## Screening crystals that contain oxygen by Young's modulus

This search goes through 12 crystals that contain oxygen, calculating one Young's modulus at a time with PBEsol in VASP, until one comes within 9 GPa of 49 GPa.

The formation energy of each candidate is known from earlier calculations and is listed below.

| candidate | structure | formation energy (eV/atom) |
|---|---|---|
| LaCuO2 | R-3m | -2.36 |
| La2MgSiO6 | R-3 | -3.31 |
| CdFe2O4 | I4_1/amd | -1.18 |
| GaInCu2O4 | P-3m1 | -1.25 |
| NaTiSnBiO6 | R3 | -2.07 |
| MgZnIn4O8 | F-43m | -1.79 |
| NaSn2BiO6 | R3 | -1.64 |
| LuScAl2O6 | Fm-3m | -3.13 |
| CdO | wurtzite | -1.02 |
| Ba2TiSiO6 | Fm-3m | -3.04 |
| CaNbNO2 | P4mm | -2.35 |
| K2TaNbO6 | P4/mmm | -2.70 |

Among crystals that contain oxygen, earlier results suggest that the Young's modulus is mostly lower when the formation energy is higher. The search makes use of this trend.

First, we calculate MgZnIn4O8. The result is 157 GPa.

Too high. The next choice is CdO, with a higher formation energy of -1.02 eV/atom, and it yields 46 GPa.

This result meets the tolerance, so this crystal is the one we wanted.